Among 12 crystals of three elements, which one has a minimum direct gap of 0.58 eV to within 0.07 eV? I find out by calculating candidates one by one with PBEsol+SOC, in VASP.

Earlier calculations give the following values of volume per atom for the candidates.

```
candidate,structure,volume per atom (Å³)
ScNiSb,half-Heusler,18.33
AlAgO2,P6_3/mmc,10.95
ScPtSb,half-Heusler,20.94
Mg4As2Se,P-6m2,27.09
Al2SbAs,P-4m2,26.01
MgZnTe2,P-4m2,30.66
Mg4As2Te,P-6m2,29.41
RbTaO3,cubic perovskite,13.08
ZnCdTe2,P-4m2,31.00
TaAgO3,cubic perovskite,12.38
SnPbSe2,R-3m,27.18
AlGa3P4,P-43m,20.18
```

Earlier results for crystals of three elements show that those with a larger volume per atom mostly have a smaller minimum direct gap, and I use this to guide the choice.

1. The first candidate is Mg4As2Te, and its minimum direct gap comes out as 0.79 eV.
2. To bring the value down I take ZnCdTe2, whose volume per atom of 31.00 Å³ is larger. It yields 0.55 eV.

The search is complete after two runs, since this is the crystal sought.